**Identification of a crystal with a given net spin moment per atom among crystals of space group P-3m1**

Among 8 crystals of space group P-3m1, one with a net spin moment per atom of 1.5 μB, within 0.1 μB, was sought. The net spin moment per atom was calculated for one candidate at a time with GPAW at the LDA level. The calculations were based on structures relaxed in advance with PBEsol. For each candidate, the density of states near the Fermi level was determined in earlier calculations. These values are listed in the following table.

```json
[
  {"candidate": "Fe2N", "DOS within 0.2 eV of the Fermi level (states/eV per atom)": 1.1},
  {"candidate": "FePd", "DOS within 0.2 eV of the Fermi level (states/eV per atom)": 1.1},
  {"candidate": "Ti2CrN3", "DOS within 0.2 eV of the Fermi level (states/eV per atom)": 0.5},
  {"candidate": "Ba2TiMoS6", "DOS within 0.2 eV of the Fermi level (states/eV per atom)": 0.5},
  {"candidate": "CaMn2Sb2", "DOS within 0.2 eV of the Fermi level (states/eV per atom)": 1.1},
  {"candidate": "LaTiAl2O6", "DOS within 0.2 eV of the Fermi level (states/eV per atom)": 0.4},
  {"candidate": "Fe2Pt", "DOS within 0.2 eV of the Fermi level (states/eV per atom)": 1.2},
  {"candidate": "ZnCu2SnO4", "DOS within 0.2 eV of the Fermi level (states/eV per atom)": 0.6}
]
```

Among crystals of space group P-3m1, a higher density of states near the Fermi level has mostly been found together with a larger net spin moment per atom in earlier results. The choice of the next candidate is guided by this.

A first calculation for LaTiAl2O6 gave 0.1 μB. Since the last result was too low, a candidate with a higher density of states near the Fermi level was taken. For FePd (1.1 states/eV per atom), 1.5 μB was obtained. The target of 1.5 μB is thus met within the tolerance, and the search is concluded after two runs.